We search 11 crystals that contain barium for an elastic constant C11 of 251.7 GPa, within 10.0 GPa, calculating one candidate at a time with MACE-MPA-0 in MACE.

We begin from the formation energies obtained in earlier calculations, shown for each candidate in the table that follows.

| candidate | structure | formation energy (eV/atom) |
|---|---|---|
| Ba3ZrRu2O9 | P-3m1 | −2.3880 |
| Ba3Zr2TiO9 | P-3m1 | −3.3252 |
| BaCaNb2O6 | Fm-3m | −2.8456 |
| Ba2MgTeO6 | Fm-3m | −2.4233 |
| Ba2Hf2Te3Se3 | P-6m2 | −1.3650 |
| BaTiO3 | R3m | −3.2325 |
| BaZrAl4Au4 | P4mm | −0.5126 |
| Ba6SiTeN2 | P-6m2 | −0.6386 |
| BaLiP | P-62m | −0.8378 |
| BaSrHfTiO6 | P4_2/mmc | −3.3758 |
| BaZrS3 | P6_3/mmc | −1.7565 |

For crystals that contain barium, earlier results indicate that the formation energy and the elastic constant C11 mostly move in opposite directions, with a higher formation energy going with a lower elastic constant C11. We let this guide the search.

Beginning with Ba6SiTeN2, we find an elastic constant C11 of 52.5 GPa. The result is too low, so we pick BaCaNb2O6, which has a lower formation energy of −2.8456 eV/atom. Its calculation gives 325.9 GPa. The linear estimate from the last two results is a formation energy of roughly −2.2466 eV/atom. Among those left, Ba3ZrRu2O9, at −2.3880 eV/atom, is nearest, and its calculation gives 250.8 GPa. The search is thus finished after three runs, since this crystal is the one we set out to find.